Calculations with PET-OMAD-S in UPET are used to find the biaxial strain in the (001) plane at which YAl3O6 (C2/m) has a mean nearest-neighbour distance of 1.8197 Å, within 0.0010 Å. Only the settings -3.6, -2.4, -1.2 and 0 % are supported for runs.

The first run, at 0 %, gives 1.8371 Å.
It is known that stretching a crystal usually moves its atoms apart. As the value so far is too high, −2.4 % is the appropriate next setting. It yields 1.8193 Å.
The result matches the target 1.8197 Å within the tolerance, so no further runs are needed.
By interpolation, the setting for exactly 1.8197 Å is about −2.35 %.